Screening crystals that contain lead for a target formation energy

One candidate at a time, the formation energy of 13 crystals that contain lead is calculated with PBE in CP2K until one lies within 0.100 eV/atom of −0.472 eV/atom. Listed below is the volume per atom of every candidate, as obtained in earlier calculations.

| candidate | structure | volume per atom (Å³) |
|---|---|---|
| MgAuPb8 | C222 | 31.28 |
| CdPbTe2 | R3m | 42.43 |
| NbPbO3 | cubic perovskite | 13.79 |
| SiGe2PbSe5 | Cm | 26.46 |
| Zn2PbSe2S | P-3m1 | 21.73 |
| BaTi3Pb2O9 | Cmmm | 12.79 |
| Pb5Se4S | R-3m | 29.36 |
| CaTi2PbO6 | I4mm | 13.39 |
| GePb2C | P6_3mc | 26.48 |
| Ca3PbO4 | C2/m | 15.23 |
| Lu2Pb2O7 | Fd-3m | 13.85 |
| LaNbPb2O6 | Fm-3m | 16.41 |
| Pb3P2N2 | Pm | 23.61 |

Among crystals that contain lead, a larger volume per atom has mostly gone with a higher formation energy in earlier results. The choice of candidates follows this trend. The search opens with CdPbTe2, which gives −0.322 eV/atom. This is too high, so a crystal with a smaller volume per atom is next: MgAuPb8, with 31.28 Å³. It gives 0.008 eV/atom. With MgAuPb8, the result moves away from the target, so the volume per atom cannot be all that matters. The search proceeds. Since the result is above the target, the next candidate has a smaller volume per atom. The choice is Pb5Se4S (29.36 Å³), which gives −0.568 eV/atom. Thus the crystal being looked for is found after three runs.